The biaxial strain in the (111) plane at which AgCl (rock salt) has a volume per atom of 20.999 Å³ (tolerance 0.010 Å³) is determined from a series of PBE+D3(BJ) calculations with SIESTA. Calculations are available only at -3, -2, -1 and 0 %.

Run 1: 0 %, result 21.147 Å³.
It is known that stretching a crystal usually gives it more volume. As the value so far is too high, the search continued with −1 %. The result was 21.084 Å³.
A straight line through the last two results puts the target near −2.3 %. At −2 %, the nearest setting available, the value is 21.003 Å³.
The deviation from the target 20.999 Å³ is within the tolerance, so the search stops here.